# Determination of the pressure at which Al5AgS8 (F-43m) attains a prescribed band gap

The following question is considered: at which pressure is a band gap of 2.482 eV obtained for Al5AgS8 (F-43m), within 0.010 eV? It is answered by calculations with HSE06 in VASP 6.6.1. Relaxation of the crystal structures had been carried out with PBE before the present calculations were made. The settings open to calculation are restricted to 0, 3, 6, 9 and 12 GPa.

A first calculation is made at 0 GPa, giving 2.272 eV. A value that is too low was obtained in the first run, which used the end point of the range of settings. The remaining settings all lie on one side of it, and 6 GPa is taken next. It gives 2.452 eV. The change was in the right sense but insufficient. A run further on, at 9 GPa, follows and yields 2.504 eV. Although the results for the neighbouring settings 6 GPa and 9 GPa lie on either side of the target of 2.482 eV, both fall outside the tolerance. The best available result is therefore that for 9 GPa, namely 2.504 eV. If the result is assumed to vary linearly between 6 GPa and 9 GPa, the target corresponds to about 7.7 GPa.